For SrZnCdAs2 (P3m1), the biaxial strain in the (0001) plane is varied until the volume per atom equals 24.894 Å³ within 0.050 Å³. Each run is an r2SCAN+D4 calculation in the unnamed plane-wave code. Runs are available only at the following settings: 0, +1, +2 and +3 %.

A first calculation at 0 % returns 23.974 Å³.

Stretching a crystal usually gives it more volume. With the value too low, this points to +2 % as the next setting. Result: 24.594 Å³.

From a straight line through the two latest results, the target falls at roughly +3.0 %. The closest available setting is +3 %. It yields 24.909 Å³.

The target of 24.894 Å³ is met within tolerance, and the search stops here.

The runs are summarized below in the sequence in which they were carried out.

| strain (%) | volume per atom (Å³) |
|---|---|
| 0 | 23.974 |
| 2 | 24.594 |
| 3 | 24.909 |